Among 10 crystals that contain carbon, we seek one with a band gap of 2.06 eV to within 0.04 eV, calculating the band gap with TASK in GPAW for one candidate at a time. All structures had been optimised with HSE06 before the present calculations. Known values of the mean atomic mass for all candidates are summarised as follows.

| candidate | mean atomic mass (u) |
|---|---|
| GeSnC2 (P-4m2) | 53.84 |
| SiC (zinc blende) | 20.05 |
| SiC (P6_3mc) | 20.05 |
| SiGe4Sn3C8 (Fmm2) | 48.18 |
| Zr2HfSiC4 (P3m1) | 54.63 |
| GeC (P6_3mc) | 42.32 |
| GeC (zinc blende) | 42.32 |
| Si3Ge4SnC8 (Fmm2) | 36.85 |
| GeSiC2 (P3m1) | 31.18 |
| SiGe2SnC4 (I2_12_12_1) | 42.51 |

Previous results for crystals that contain carbon reveal an inverse correlation: those with a higher mean atomic mass mostly exhibit a smaller band gap. This informs the order of evaluation.

We begin with Si3Ge4SnC8, for which the band gap is 2.21 eV.

With the value too high, a higher mean atomic mass is sought, and GeC (P6_3mc) (42.32 u) is selected. It returns 2.85 eV.

GeC (P6_3mc) does not follow the expected trend, as its result lies further from the target. Evidently the mean atomic mass is not decisive on its own, and further candidates are calculated. With the value too high, a higher mean atomic mass is sought, and Zr2HfSiC4 (54.63 u) is selected. It returns 1.31 eV.

A linear estimate based on the two latest results gives a mean atomic mass of about 48.63 u. The closest remaining crystal, SiGe4Sn3C8 (48.18 u), yields 2.07 eV.

The target is reproduced within the tolerance, and this crystal is accordingly selected.